### Selecting a crystal by minimum direct gap from among crystals of three elements

Among 11 crystals of three elements, we look for one whose minimum direct gap lies within 0.1 eV of 2.9 eV. The calculations use GPAW at the PW91 level, one candidate at a time. The geometries used here were obtained from an earlier relaxation with PBE. The mean atomic mass of each candidate is already known and is listed below.

```
candidate         structure  mean atomic mass (u)
Li2ZnO2              P2_1/c                    22
CuAgBr2                P3m1                    83
InCuO2               Pna2_1                    53
BaTiO3                  R3m                    47
CsSnF3     cubic perovskite                    62
CaAl2S4              spinel                    32
TiSiO4                F-43m                    23
ScGaO3                 C2/m                    33
Zn3SeS2                P3m1                    57
CsAsF6                  R-3                    40
NaHO                 P2_1/m                    13
```

The search draws on a trend seen in earlier results for crystals of three elements, where a higher mean atomic mass mostly comes with a smaller minimum direct gap.

The first candidate is CuAgBr2, with a calculated minimum direct gap of 0.4 eV.

As the value falls short of the target, a crystal with a lower mean atomic mass is chosen next. This is BaTiO3, at 47 u, and the result is 3.0 eV.

That matches the target within the tolerance, and the search stops.